Which of these 13 crystals of space group I-42m has a formation energy of -0.449 eV/atom, give or take 0.100 eV/atom? One candidate at a time, r2SCAN+rVV10 calculations in the unnamed plane-wave code answer that. Here is the volume per atom for each candidate, taken from earlier calculations:

| candidate | volume per atom (Å³) |
|---|---|
| KHf2BiO6 | 13.384 |
| SrLaZr2O6 | 13.839 |
| SrSn2PbO6 | 13.241 |
| LaGa2BiO6 | 11.528 |
| KTi2BiO6 | 11.657 |
| Al4SbAsP2 | 22.965 |
| LaLuGa2O6 | 11.106 |
| Ag2WSe4 | 26.605 |
| Zn2AlAgTe4 | 29.164 |
| Cu3SbTe4 | 27.437 |
| SrLaNb2O6 | 13.050 |
| In4SbAsP2 | 28.251 |
| KZr2BiO6 | 13.634 |

To pick the next candidate, it helps that earlier results for crystals of space group I-42m show the formation energy mostly rising with the volume per atom: a larger volume per atom tends to mean a higher formation energy.

The first candidate is SrLaNb2O6, and its formation energy comes out as -3.122 eV/atom.

The value falls short, so the choice falls on In4SbAsP2, which has a larger volume per atom of 28.251 Å³. It gives -0.288 eV/atom.

Drawing a straight line through the last two points, the target sits near a volume per atom of 27.387 Å³. The closest remaining candidate is Cu3SbTe4 at 27.437 Å³, which gives -0.063 eV/atom.

That moved away from the target for Cu3SbTe4, so the rule based on volume per atom clearly has limits. With the last result too high, Ag2WSe4 follows (volume per atom 26.605 Å³, which is smaller), and it gives -0.230 eV/atom.

With the last result too high, Al4SbAsP2 follows (volume per atom 22.965 Å³, which is smaller), and it gives -0.533 eV/atom.

Close enough: this is the crystal that was wanted.